Crystals that contain vanadium with a specified volume per atom

Target: volume per atom = 7.08 Å³ ± 0.50 Å³. Candidates: 13 crystals that contain vanadium. Method: LDA in the unnamed code, one candidate per run.

Known mean atomic mass of the candidates:

```
candidate  structure  mean atomic mass (u)
TiVPb2Se6       Pmm2                  98.7
V4Co7Ge6       Im-3m                  61.9
Ta2VWO8         P2/m                  60.4
BaVS3       P6_3/mmc                  56.9
TaVC2         P6_3mc                  64.0
VMoN2       P6_3/mmc                  43.7
TaVSi2As2       P4mm                  73.0
VH         rock salt                  26.0
Ti2VCu3         P3m1                  56.2
V2MnCdO7          C2                  34.7
VSi2          P6_422                  35.7
ErV2CoH6        Amm2                  33.4
ScVO4         I4_1/a                  26.6
```

The choice is guided by earlier results for crystals that contain vanadium, in which a higher mean atomic mass was mostly accompanied by a larger volume per atom. Ti2VCu3 is calculated first. Its volume per atom is 12.70 Å³. Since the value lies above the target, ErV2CoH6 is chosen for its lower mean atomic mass of 33.4 u. It yields 7.40 Å³. With this result the crystal matches the target of 7.08 Å³ within the tolerance, and the search stops.